Which of 13 crystals that contain titanium has a volume per atom of 12.0 Å³, within 0.4 Å³, was determined by calculating the volume per atom of the candidates one by one with PBE in VASP 6.6.1. The table below summarizes the mean atomic mass of the candidates, which was known prior to the search.

```
candidate    structure  mean atomic mass (u)
LaTiSi2         Pmn2_1                 60.74
ZrTi2Sn2Pb2       Fmmm                119.83
Ti4CrN5           R-3m                 31.35
Ti3CrFe4S8       P-3m1                 42.22
BaSrHfTiO6       F-43m                 54.73
CaZrTiPbO6       F-43m                 48.24
TiPtRuW           P4mm                131.96
LuTiNi11          Imm2                 66.80
SrTiAl2O6        P-3m1                 28.54
BaTiAl2O6         Imm2                 33.52
Hf2TiCrN4        P-3m1                 64.11
Ti3NbO8           P2/m                 30.37
Sr2TiPbO6         Amm2                 52.63
```

For crystals that contain titanium, earlier results indicate that the volume per atom is mostly larger when the mean atomic mass is higher. This relation was applied in selecting the candidates.

The first candidate was TiPtRuW, for which a volume per atom of 15.6 Å³ was obtained. Since the value exceeded the target, ZrTi2Sn2Pb2, with a lower mean atomic mass of 119.83 u, was calculated next, yielding 23.3 Å³. The result for ZrTi2Sn2Pb2 moved away from the target, contrary to the rule of thumb, which indicates that the mean atomic mass is not the only factor. The search was nevertheless continued. As the value was too high, SrTiAl2O6 was taken next because of its lower mean atomic mass of 28.54 u. A value of 11.6 Å³ was obtained. Since this result lies within the tolerance, the search was concluded with this crystal.